The target is a minimum direct gap of 5.636 eV, within 0.070 eV, and the candidates are 9 crystals that contain sodium. Calculations with HSE06@PBE in GPAW are run for one of them at a time. The geometry of each crystal comes from an earlier relaxation with r2SCAN. The following table shows the mean atomic mass, which is known for every candidate.

```
candidate	structure	mean atomic mass (u)
NaAlSiO4	P6_3	20
Na2Si2O5	Ccc2	20
NaZnBO3	C2/c	25
NaNbO3	R3m	33
Na5H7Se4O18	P-1	21
Na2ZnSiO4	C222_1	25
Na2HgO2	I4/mmm	56
Na2MoO4	spinel	29
Na2TeO3	Pma2	37
```

For crystals that contain sodium, earlier results suggest that where the mean atomic mass is higher, the minimum direct gap is mostly smaller. That points us toward the next candidate.

1. Our first choice is Na2ZnSiO4. The result is 5.207 eV.
2. We are below the target, so we move to a lower mean atomic mass and take NaAlSiO4 (20 u). The result is 5.929 eV.
3. The straight line through the two most recent results meets the target at a mean atomic mass near 22 u. So Na5H7Se4O18 is next, at 21 u, and it gives 5.649 eV.

This crystal satisfies the requirement, and we can stop after three runs.